### Reaching a set lattice parameter c in Si5Ge7 (Cm) by changing the share of Si replaced by In

The question is at which share of Si replaced by In the lattice parameter c of Si5Ge7 (Cm) reaches 9.4593 Å, within 0.0100 Å. We answer it with LDA calculations in VASP. The available runs are at 0, 6.67, 10 and 20 % only.

We start at 6.67 % and get 9.3949 Å. This is below the target, and one run is not enough to know which way to move. At 0 % the result is 9.3437 Å. That step went the wrong way, so we try 10 %, on the other side. It gives 9.4640 Å. That is within the tolerance, so the search stops here. Between the runs, a setting of about 9.77 % would hit 9.4593 Å exactly.

All the runs so far appear below, from first to last.

\begin{tabular}{lr}
\hline
share replaced (\%) & c (Å) \\
\hline
6.67 & 9.3949 \\
0 & 9.3437 \\
10 & 9.4640 \\
\hline
\end{tabular}